Which of 14 crystals that contain hafnium has a Debye temperature of 579.02 K, within a tolerance of 20.00 K? To answer this, the Debye temperature of individual candidates is calculated in turn with PBE in VASP.

The mean atomic mass of each candidate is already known and is listed in the following table.

```
candidate              mean atomic mass (u)
HfSi2SnO8 (I-4m2)                     40.11
Hf8O13 (R-3)                          77.90
HfSe2 (I-42d)                        112.14
HfZnP2 (R3m)                          76.45
MgHfAs2 (I-42d)                       88.16
HfPtSi (half-Heusler)                133.89
Zr2HfSnO8 (P-42m)                     50.64
HfTa3C4 (Pm-3m)                       96.17
HfGeN2 (P4/mmm)                       69.78
HfTiSiGeO8 (I-4m2)                    37.92
HfSiGe2O8 (P2)                        39.99
Ba2HfPbO6 (Fm-3m)                     75.63
HfW (Cmmm)                           181.17
ZrHfBe10 (P6/mmm)                     29.99
```

The choice of candidates draws on earlier results for crystals that contain hafnium, which indicate that a higher mean atomic mass mostly goes together with a lower Debye temperature. Starting with HfGeN2, the calculated Debye temperature is 423.43 K. To raise the result, a candidate with a lower mean atomic mass is selected, namely HfTiSiGeO8 (37.92 u). It yields 599.74 K. Linear estimation from the two latest results indicates a mean atomic mass of about 41.66 u. Of those remaining, HfSi2SnO8 (40.11 u) is the nearest, and it gives 589.56 K. This crystal is therefore the one that was sought, and the search ends after three runs.